Tuning the minimum direct gap of SrSnO3 (Imma) by strain along [010] under uniaxial stress

The question here is at which strain along [010] under uniaxial stress the minimum direct gap of SrSnO3 (Imma) comes within 0.010 eV of 3.335 eV. I answered it with G0W0@PBEsol calculations in VASP 6.6.1. Before the calculations, the crystal structures had been relaxed with HSE06. I can only run the calculation at the following settings: 0, +1.2, +2.4 and +3.6 %.

A first calculation at 0 % gives 3.500 eV. The first run was at an extreme setting and gave a value that was too high. Only settings on one side of it remain, so I continued with +2.4 %, which gives 3.335 eV. The result meets the target of 3.335 eV within the tolerance, so the search ends after two runs.